Using RPBE in SIESTA, I looked for the biaxial strain in the (110) plane that brings the volume per atom of In2CdO4 (spinel) to 14.642 Å³, to within 0.020 Å³. Keep in mind that we can run it at -3, -2, -1 and 0 %, and at no other setting.

The first setting tried was 0 %, and it gave 15.125 Å³. The value so far is too high. Since stretching a crystal usually gives it more volume, the next setting belongs on the side that corrects this, so I tried -2 %, which gives 14.798 Å³. The linear estimate from the two latest runs is about -3.0 %. At -3 %, the nearest setting available, the result was 14.641 Å³. This result is close enough to 14.642 Å³, so no further runs are needed. The search took three runs in total.